The goal is a maximum atomic spin moment of 2.593 μB, within 0.080 μB. We test 11 crystals that contain palladium one by one, using PBEsol in FLEUR MaX-R8.1.

The density of states near the Fermi level of the candidates, from earlier calculations, is listed below.

```
candidate   structure  DOS within 0.2 eV of the Fermi level (states/eV per atom)
Co2NiPd2          R3m                                                       1.17
FeCoPd           P3m1                                                       1.19
Fe5Co4Pd       P4/mmm                                                       0.73
Fe3Co2Pd        P-3m1                                                       1.07
Ni3Pd           P-6m2                                                       2.02
CoNi2Pd2          R3m                                                       1.33
Ni3Pd      Cu3Au type                                                       1.60
Ni5Pd2Pt       P4/mmm                                                       1.60
Co6PdRu          Pmm2                                                       1.12
Ni2PdPt          Pmmm                                                       1.52
Fe3Pd3Pt2       P-4m2                                                       0.91
```

Among crystals that contain palladium, those with a higher density of states near the Fermi level mostly have a smaller maximum atomic spin moment, according to earlier results. The search uses this trend. For Fe3Pd3Pt2, the first candidate, the maximum atomic spin moment is 3.052 μB. This is too high, so a crystal with a higher density of states near the Fermi level is next: Fe3Co2Pd, with 1.07 states/eV per atom. It gives 2.789 μB. Linear estimate: a density of states near the Fermi level of about 1.19 states/eV per atom. Nearest remaining candidate: FeCoPd, at 1.19 states/eV per atom. Result: 2.721 μB. A straight line through the last two results puts the target at a density of states near the Fermi level of about 1.42 states/eV per atom. Of the remaining candidates, CoNi2Pd2 comes nearest, at 1.33 states/eV per atom. It gives 1.878 μB. The search found no matching crystal. Judging by the results and the guiding rule, the wanted density of states near the Fermi level lies between 1.19 states/eV per atom and 1.33 states/eV per atom. The untried candidates all fall outside these limits. Of the computed crystals, FeCoPd came nearest, at 2.721 μB.